### TiAl2 (Pmmn): adjusting biaxial strain in the (001) plane to reach a set in-plane stress

At what biaxial strain in the (001) plane does TiAl2 (Pmmn) have an in-plane stress of -1.337 GPa, within 0.300 GPa? PBEsol runs in VASP 6.6.1 are used to find out. Runs are possible only at -1.5, -0.75, +0.75 and +1.5 %.

The first run, at +1.5 %, gives 2.755 GPa. Because more stretching needs more tensile stress, a value that is too high calls for a move toward -0.75 %. There the result is -1.454 GPa. That is within the tolerance of the target, so the search ends. Between the runs, exactly -1.337 GPa would fall near -0.687 %.